For Ga3AsP2 (P3m1), which biaxial strain in the (0001) plane brings the volume per atom to 20.604 Å³, within 0.020 Å³? We calculate it with CHGNet 0.3.0+D3(BJ), using the chgnet package. Any run has to use one of -1.6, -0.8, 0, +0.8 and +1.6 %. Settings in between are not available.

We start at +1.6 % and get 21.080 Å³.

We are too high at the moment. We know that stretching a crystal usually gives it more volume. That points to +0.8 %, which gives 21.009 Å³.

That step went the right way but not far enough, so we go on to -0.8 %. It gives 20.738 Å³.

Drawing a line through the last two points puts the target near -1.59 %. We take -1.6 %, the closest option, and get 20.600 Å³.

This is close enough to 20.604 Å³, within the tolerance. The search ends after four runs.